**Searching crystals of three elements for a target effective electron mass**

The aim was to find, among 15 crystals of three elements, a crystal with an effective electron mass of 0.664 mₑ within 0.020 mₑ. Calculations used GLLB-SC in GPAW, one candidate after another. All structures were first relaxed with PBE.

For each candidate, the minimum direct gap is known from earlier calculations, as shown in the following table.

| candidate | structure | minimum direct gap (eV) |
|---|---|---|
| ZnCd5Se6 | R3 | 1.4 |
| Al7GaN8 | P3m1 | 5.3 |
| Hf3SnO8 | P4/mmm | 3.7 |
| SrZrO3 | cubic perovskite | 6.6 |
| Si6Ge5Sn | Cm | 0.5 |
| ZnCdTe2 | R3m | 1.2 |
| Si5SnC6 | P31m | 4.0 |
| Li8HfO6 | R-3 | 8.8 |
| ZnCd3Se4 | Cm | 1.4 |
| Ge3Sn3N8 | P-6 | 1.7 |
| GaBP2 | P3m1 | 1.4 |
| GeSn5N8 | Pm | 1.2 |
| CaPbS2 | P4/mmm | 1.4 |
| ZrSi5N8 | I-4 | 5.3 |
| MgZnF4 | Cmmm | 8.8 |

We guided the choice by a trend seen in earlier results for crystals of three elements. Those with a larger minimum direct gap mostly show a larger effective electron mass.

For Si6Ge5Sn, the first candidate, the effective electron mass is 0.082 mₑ.

To raise the result, we chose Li8HfO6, whose minimum direct gap is larger (8.8 eV). This gives 0.674 mₑ.

This is the crystal that was sought.